Among 12 crystals of space group P4mm that contain oxygen, one with a band gap of 3.165 eV, within 0.100 eV, is to be found. Candidates are calculated one at a time with PBE in CP2K 2026.2. The candidates and their formation energy, taken from earlier calculations:

| candidate | formation energy (eV/atom) |
|---|---|
| Ti2SnPb3O9 | -1.96 |
| SrZr2PbO6 | -2.87 |
| Ca2HfSnO6 | -2.66 |
| ZrGeO3 | -2.25 |
| ZrHfPb2O6 | -2.55 |
| Hf2Ge2TeO | -0.86 |
| Ge2Sn2TeO | 0.02 |
| AuBiO2 | -0.28 |
| CuBiO2 | -0.65 |
| AgBiO2 | -0.53 |
| NaNbAl2O6 | -2.32 |
| NaNbBi2O6 | -1.69 |

Among crystals of space group P4mm that contain oxygen, a higher formation energy has mostly gone with a smaller band gap in earlier results. The choice is guided by this. The first candidate is AgBiO2, with a band gap of 0.000 eV. To bring the result up, Ca2HfSnO6 is calculated next, with a lower formation energy of -2.66 eV/atom. It gives 2.989 eV. Linear estimate: a formation energy of about -2.79 eV/atom. Nearest remaining candidate: SrZr2PbO6, at -2.87 eV/atom. Result: 3.171 eV. This crystal meets the target. The search was completed in three runs.